To find out which biaxial strain in the (0001) plane brought the minimum direct gap of LiTa2AgO6 (R32) to 2.000 eV (within 0.005 eV), I did a series of calculations in VASP with PBEsol. Runs were possible at -1.5, 0, +1.5 and +3 % and at no other settings.

At 0 %, the first result was 1.934 eV. The result fell short of the target, and I did not yet know which way to go, so I ran -1.5 % next to find out. It gave 1.897 eV.

Drawing a straight line through the last two results put the target at roughly +2.7 %, so I ran the closest available setting, +3 %. It gave 2.003 eV. That matched the target of 2.000 eV within the tolerance, so I stopped.